The aim is to locate the share of Pb replaced by Mg for which the mean nearest-neighbour distance of PbSe (rock salt) comes to 3.02 Å within 0.02 Å, using r2SCAN in GPAW 26.7.0. The choice is restricted to 0, 25, 50, 75 and 100 %, since those are the only settings at which runs can be made.

The first run, at 50 %, gives 2.95 Å. That is lower than wanted. To find out in which direction to move, a second run was done at 100 %, with the result 2.74 Å. A linear estimate from the last two results points to roughly 33 %. Running at 25 %, the nearest setting to that, gives 3.02 Å. That meets the target within the tolerance, so we can stop here.